**Finding the pressure that gives Bi2TeO6 (Cmce) a chosen median optical transition energy**

Suppose we want the median optical transition energy of Bi2TeO6 (Cmce) to be 8.30 eV, within 0.02 eV. At which pressure does this happen? We find out through calculations with r2SCAN (shifted to the HSE06 gap), run in VASP. Only 0, 3, 6 and 9 GPa are available as settings for the runs, and any answer must be chosen from among them.

Our first calculation, at 3 GPa, yields 8.42 eV. This is too high, but from a single run we cannot yet tell which way to go, so we make a second run at 0 GPa. It gives 8.29 eV. This is close enough to 8.30 eV to count as a match, so no further runs are needed. In total we made two runs.